At which pressure does the change in volume per atom of AuBiH4 (Cmmm) come to −3.56 %, within 0.40 %? I tried to answer this with rev-vdW-DF2 calculations in VASP 6.6.1. The settings available to me were limited to 1, 2, 3 and 4 GPa.

The first calculation, at 3 GPa, comes out at −5.29 %. Too low, but a single run does not show which way the value moves. A second run at 2 GPa gives −3.66 %. This falls within the tolerance, and I stopped there.